To find the biaxial strain in the (0001) plane that gives InAlN2 (P3m1) a mean nearest-neighbour distance of 1.9532 Å (within 0.0007 Å), we ran a series of PBEsol calculations in VASP. For this question, the choice is limited to -1, -0.5, 0, +0.5 and +1 %, since those are the only settings at which runs are possible.

Starting at -0.5 %, we obtain 1.9498 Å.

At this point the result is too low. It is known that stretching a crystal usually moves its atoms apart. Following that, the next run uses 0 %, and the value there is 1.9532 Å. This is acceptably close to the target of 1.9532 Å, so the search is complete.